Among 15 crystals that contain titanium, one with a Fermi velocity of 2.769 ×10⁵ m/s, within 0.100 ×10⁵ m/s, is sought. Calculations with LDA in the unnamed plane-wave code are run one candidate at a time. The volume per atom of every candidate is known from earlier calculations. We list them below.

| candidate | volume per atom (Å³) |
|---|---|
| Ti2CN (P4/mmm) | 9.4 |
| TiRh (CsCl type) | 14.1 |
| TiW (Cmmm) | 15.2 |
| ZrTiC2 (P4/mmm) | 11.2 |
| Ti2InAg (P4mm) | 17.0 |
| TiAs (NiAs type) | 16.6 |
| TiH2 (fluorite) | 6.8 |
| RbTiSeS (Pmm2) | 29.6 |
| TiCu (WC type) | 13.2 |
| TiS (NiAs type) | 13.9 |
| Ti2AlMo (Heusler) | 15.1 |
| HfTiSi2 (Cmmm) | 15.2 |
| TiTaAl2 (P2/m) | 16.1 |
| Ti2SiGe (Pmmm) | 14.4 |
| CsTiTeSe (Pmm2) | 37.5 |

We choose candidates using a trend in earlier results for crystals that contain titanium. In these, the Fermi velocity is mostly lower when the volume per atom is larger. The first candidate is HfTiSi2. Its Fermi velocity comes out at 4.291 ×10⁵ m/s. Too high. A crystal with a larger volume per atom is next. RbTiSeS has 29.6 Å³ and gives 1.345 ×10⁵ m/s. The value falls short of the target. Ti2InAg, whose volume per atom is smaller at 17.0 Å³, is calculated next. It gives 2.573 ×10⁵ m/s. This is too low, so the next candidate has a smaller volume per atom: TiTaAl2, with 16.1 Å³. It gives 3.025 ×10⁵ m/s. The value exceeds the target. TiAs, whose volume per atom is larger at 16.6 Å³, is calculated next. It gives 2.741 ×10⁵ m/s. The value fits the target within the tolerance. The search ends after five runs.